Among 10 crystals of space group R3m, one with a minimum direct gap of 0.41 eV within 0.04 eV is sought. PBE calculations in Quantum ESPRESSO treat one candidate at a time.

The following values of formation energy come from earlier calculations on the candidates.

| candidate | formation energy (eV/atom) |
|---|---|
| NaScTeS | −1.42 |
| Mg2Cd3S5 | −0.95 |
| AlGa2InP4 | −0.41 |
| Ge3SnSe3S | −0.26 |
| Al3Ga4As7 | −0.41 |
| Zn5Pb2SeS6 | −0.62 |
| ZnPbS2 | −0.54 |
| ScBN2 | −0.66 |
| AlGa4P5 | −0.47 |
| YSc2AlN4 | −1.57 |

Earlier results for crystals of space group R3m show that those with a higher formation energy mostly have a smaller minimum direct gap. This trend guides the choice of candidates, and it applies only to crystals of space group R3m.

A first calculation for Al3Ga4As7 yields 0.60 eV. Too high: the search moves to a higher formation energy, choosing Ge3SnSe3S (−0.26 eV/atom). The result is 0.41 eV. The value lies within the tolerance, so this crystal is the answer to the search.